For Ta3VO10 (Pm), the pressure was sought at which the band gap equalled 1.48 eV to within 0.01 eV. All runs used PBEsol in VASP. Runs were possible only at 0, 2.5, 5 and 10 GPa.

The search started at 0 GPa, which gave 1.42 eV.

The initial setting was at one end of the range, and the result was too low. All remaining candidates lay on one side of it. The next run used 5 GPa and gave 1.48 eV. This was within the tolerance, and the search ended after two runs.